**Screening crystals of space group Cm for a target band gap**

The task is to find, among 10 crystals of space group Cm, one with a band gap of 2.46 eV, within 0.10 eV. Candidates are calculated one after another with PBEsol in VASP.

Each candidate is listed with its mean atomic mass, which is known beforehand.

| candidate | mean atomic mass (u) |
|---|---|
| Al3Ga3As5P | 58.0 |
| AlGa4BN6 | 33.4 |
| Cs2RbKS6 | 58.3 |
| Cd5HgSeS5 | 83.5 |
| Na2HgSiTeSe3 | 79.9 |
| In4Cu5Sn | 89.6 |
| ZrHf2TiO8 | 52.0 |
| TiNb2WO8 | 45.5 |
| CdGe2SnP4 | 62.5 |
| Si2Ge5Sn5 | 84.4 |

Among crystals of space group Cm, a higher mean atomic mass has mostly gone with a smaller band gap in earlier results. This guides which candidate to try next.

The first candidate is CdGe2SnP4, and its band gap comes out as 0.00 eV.

The value is too low. AlGa4BN6, whose mean atomic mass is lower at 33.4 u, comes next and gives 2.49 eV.

This matches the target of 2.46 eV within the tolerance, so this crystal is the one we were looking for, found after two runs.